Objective: a change in volume per atom of −3.9 % ± 0.2 % for NbWO5 (I4mm), reached by adjusting the pressure. Method: PET-OMat-S, run in UPET. Runs can only be made at the following settings: 1.5, 3, 4.5 and 6 GPa.

At 3 GPa, the first calculation yields −2.7 %. Since the value is too high and one run does not show the trend, the next run is at 4.5 GPa. Result: −4.0 %. This agrees with the target within tolerance, which ends the search.